## Selecting one of the crystals that contain copper by its formation energy

Which of 14 crystals that contain copper has a formation energy of −1.27 eV/atom, within 0.05 eV/atom? The formation energy is calculated for one candidate at a time with SevenNet-l3i5 in SevenNet.

The mean nearest-neighbour distance of each candidate is known from earlier calculations and is listed in the table below.

| candidate | structure | mean nearest-neighbour distance (Å) |
|---|---|---|
| NiCu2 | C2/m | 2.4865 |
| Al2Cu | P4/mmm | 2.5122 |
| NiCu2Sn | Heusler | 2.6239 |
| In2Cu3Rh3 | R-3m | 2.6745 |
| CuReO4 | Fd-3m | 1.8080 |
| NiCuPd2Sn4 | C2/m | 2.6144 |
| NaCuO | I4/mmm | 2.0228 |
| Al5CuIr | Cm | 2.5845 |
| Al2Cu2Ag | R3m | 2.6255 |
| VCu2Ge | P4/mmm | 2.5619 |
| NbCo3Cu3Os | P-4m2 | 2.5551 |
| AlInCu2S4 | P-3m1 | 2.2390 |
| K2CuF4 | C2/m | 2.2015 |
| Zn5CuO6 | P3m1 | 1.9925 |

A guide for the search comes from earlier results for crystals that contain copper. Within this group, a larger mean nearest-neighbour distance mostly goes with a higher formation energy.

We start with NaCuO. Its formation energy comes out as −1.01 eV/atom. Since the value is too high, the next crystal should have a smaller mean nearest-neighbour distance. The choice is Zn5CuO6, at 1.9925 Å, and it yields −1.25 eV/atom. This crystal is the one that was looked for, so the search ends here.